Among 10 crystals of space group I-4, we search for one with an effective hole mass of 0.222 mₑ, within 0.020 mₑ, calculating each candidate in turn with PBEsol+D3 in SIESTA. The following table collects the band gap of each candidate, as known from earlier calculations.

| candidate | band gap (eV) |
|---|---|
| AlIn2BN4 | 1.57 |
| Ga5Sb4P | 0.33 |
| In2HgSe4 | 0.49 |
| MgCdGe2P4 | 1.39 |
| GaAg2BTe4 | 0.97 |
| AlGaCu2Te4 | 0.81 |
| In2HgS4 | 1.10 |
| Al2AgAuS4 | 1.55 |
| Cd5Te4Se | 0.78 |
| In2HgTe4 | 0.51 |

Earlier data on crystals of space group I-4 suggest that the band gap and the effective hole mass rise together: a larger band gap mostly comes with a larger effective hole mass. The choice of candidates follows this. The search starts with AlGaCu2Te4. Its effective hole mass is 0.193 mₑ. Since the value lies below the target, we choose GaAg2BTe4 for its larger band gap, 0.97 eV. Its result is 0.211 mₑ. This crystal fits the target, and the search finishes after two runs.